Which of 12 crystals that contain tungsten has a Debye temperature of 397 K, within 10 K? The Debye temperature is calculated for one candidate at a time, with MACE-MPA-0 in MACE. Already available for all candidates is the mean atomic mass, shown in the table.

| candidate | structure | mean atomic mass (u) |
|---|---|---|
| TaW | CsCl type | 182.39 |
| NbWMo3 | Fmm2 | 112.92 |
| W3MoSi8 | Cmmm | 72.68 |
| MnW3 | Pm-3n | 151.61 |
| ZrNb2WN4 | P3m1 | 64.61 |
| TiNbWC3 | P3m1 | 60.11 |
| AgW2 | Fmmm | 158.52 |
| WSiGe | Fmm2 | 94.85 |
| Co7W | Pmm2 | 74.55 |
| AgIrW2 | Pmm2 | 166.94 |
| WSi2 | I4/mmm | 80.00 |
| AlNiWMo | F-43m | 91.37 |

Earlier results indicate that, for crystals that contain tungsten, the Debye temperature is mostly lower where the mean atomic mass is higher. The choice of candidates follows this pattern.

We start with W3MoSi8, which gives 647 K. To bring the value down, the search moves to a higher mean atomic mass. With 151.61 u, MnW3 is chosen, and it gives 290 K. This is too low, so a crystal with a lower mean atomic mass is tried next: WSiGe, whose mean atomic mass is 94.85 u. It gives 513 K. A linear estimate from the last two results places the target near a mean atomic mass of 124.38 u. The closest remaining candidate is NbWMo3 (112.92 u), which yields 402 K. With this result, the search has found its crystal after four runs.